Screening crystals that contain lutetium by transverse speed of sound

We calculate the transverse speed of sound of 15 crystals that contain lutetium one by one with PBEsol in VASP until one reaches 1.479 km/s within 0.100 km/s.

The table below lists the known mean atomic mass of every candidate.

```
candidate	structure	mean atomic mass (u)
LuPd2Pb	Heusler	148.8
Lu2Si2O7	C2/m	47.1
LuVHg	I4mm	142.2
Lu3YNi4Sb4	P-43m	111.3
LuNbSi2O8	I-4m2	37.7
LuYMgAl	F-43m	78.8
LuY2N3	P-3m1	65.8
LaLuSe3	Pnma	110.2
LuRh2	cubic Laves	126.9
LuIn2Ge	P4/mmm	119.3
Lu2HgS4	spinel	97.0
Lu2ZrB6	R-3m	56.2
KLuF4	R-3m	48.3
LuScTa2O8	P2	59.2
LuPO4	I4_1/amd	45.0
```

The choice follows a trend from earlier results for crystals that contain lutetium: where the mean atomic mass is higher, the transverse speed of sound is mostly lower.

For the first candidate, LuYMgAl, the calculation yields 2.601 km/s. The result is too high. A higher mean atomic mass points to LuIn2Ge, with 119.3 u, and the calculation gives 1.820 km/s. A linear estimate from the last two results places the target near a mean atomic mass of 137.0 u. The nearest remaining candidate is LuVHg (142.2 u), which yields 1.698 km/s. Since the result is too high, the next candidate has a higher mean atomic mass. We choose LuPd2Pb (148.8 u) and obtain 1.460 km/s. This crystal meets the target of 1.479 km/s, and the search stops.